## A screen of crystals that contain indium for a chosen bulk modulus

The aim was to identify which of 10 crystals that contain indium had a bulk modulus of 192 GPa within 5 GPa. Candidates were calculated one after the other with PET-OMAD-S+D3(BJ) in UPET. The following table lists the candidates together with their formation energy, taken from earlier calculations.

```
candidate	formation energy (eV/atom)
ScGa2In3P6 (Cm)	-0.307
GaInB2N4 (P-42m)	-0.406
Al2In4B2Sb3As5 (P1)	0.089
Sc3In2N5 (R-3m)	-1.304
ScInN2 (R-3m)	-1.062
In2SbAs (P-4m2)	-0.041
Sc5In3N8 (P3m1)	-1.244
AlGaInN3 (Cm)	-0.739
InN (wurtzite)	-0.070
YSc2InN4 (Cmmm)	-1.543
```

Earlier results for crystals that contain indium showed that those with a higher formation energy mostly had a lower bulk modulus. This trend guided the choice of candidates.

For Sc5In3N8, calculated first, the bulk modulus came out as 161 GPa.

To raise the result, we selected YSc2InN4, whose formation energy of -1.543 eV/atom was lower, and obtained 194 GPa.

The search among crystals ended here, as this candidate matched the target within the tolerance.